A worked example: biaxial strain in the (100) plane and the mean nearest-neighbour distance of SiGe (C2/m)

Our question: at what biaxial strain in the (100) plane does the mean nearest-neighbour distance of SiGe (C2/m) reach 2.4107 Å, within 0.0010 Å? We answer it with PBE calculations in GPAW. Runs are possible at -1.5, -0.75, 0, +0.75 and +1.5 %, and at no other setting.

We start at 0 %. The result is 2.4012 Å. So far the value is too low. Since stretching a crystal usually moves its atoms apart, the search moves to +1.5 %. That run gives 2.4137 Å. Now the target is bracketed. It falls between the values at 0 % and +1.5 %. We run at +0.75 %, in between. The result is 2.4073 Å. So the available settings are not fine enough. The target of 2.4107 Å falls between the results for +0.75 % and +1.5 %, two neighbours, and both miss. The closer result is for +1.5 %: 2.4137 Å. A linear estimate places the target at about +1.15 %.